The question is which share of S replaced by Se brings the band gap of MgHgS2 (P3m1) to 0.526 eV, within 0.020 eV. Calculations with LDA in CP2K answer it. Structure relaxation used a different method: PBEsol. The set of possible settings is limited to 0, 16.7, 66.7 and 83.3 %.

The search starts at 83.3 %. The result is 0.213 eV.

The first setting lay at the edge of the range. The resulting value was too low. The search could only continue in one direction. It continued with 16.7 %. The value there is 0.469 eV.

Fitting a straight line to the last two points puts the target at about 2 %. The run at 0 %, the nearest option, gives 0.578 eV.

The search finds no suitable setting. 0 % and 16.7 % are adjacent, and 0.526 eV lies between their results. Both miss the tolerance. The best of the two is 0 %, at 0.578 eV. A linear estimate places the target at about 8 %.